# Candidates among crystals that contain magnesium for a chosen maximum zone-centre phonon frequency without LO shift

This entry records a search among 16 crystals that contain magnesium for one with a maximum zone-centre phonon frequency without LO shift of 247.5 cm⁻¹, within 10.0 cm⁻¹. Candidates are calculated one after another with PET-OMat-S, using UPET 0.3.1. The volume per atom of each candidate, known from earlier calculations, is listed below.

```
candidate	structure	volume per atom (Å³)
Mg3Zn2Cd3Se8	Pm	27.1
Mg3ZnN	Pm-3m	15.7
MgCd5Se4S2	P3m1	28.1
MgFeCuMo	P4mm	14.4
MgZnCd2S4	Cm	23.8
MgZn5Sb4	P-42m	26.7
Mg3ZnTe4	Pm-3m	26.1
LaMg2Ge2	P-3m1	25.4
MgCdHg3Te5	Imm2	36.3
Mg2HgTe3	I-4m2	35.3
MgCd2Te3	P3m1	35.7
MgZn4Se4S	R3m	23.6
YMg3Si2	P6/mmm	20.6
MgSiAsP	I2_12_12_1	22.6
MgZnCd2O4	Amm2	14.5
MgSnSbP	I2_12_12_1	30.2
```

The choice is guided by earlier results for crystals that contain magnesium: in these, the maximum zone-centre phonon frequency without LO shift is mostly lower where the volume per atom is larger.

The first calculation, for YMg3Si2, gives a maximum zone-centre phonon frequency without LO shift of 397.1 cm⁻¹. The value is above the target. The next candidate has a larger volume per atom: MgSnSbP, at 30.2 Å³, which gives 309.4 cm⁻¹. Too high, so MgCd2Te3 is chosen next for its larger volume per atom of 35.7 Å³. Its result is 248.5 cm⁻¹. That matches the target of 247.5 cm⁻¹, and the search stops after three runs.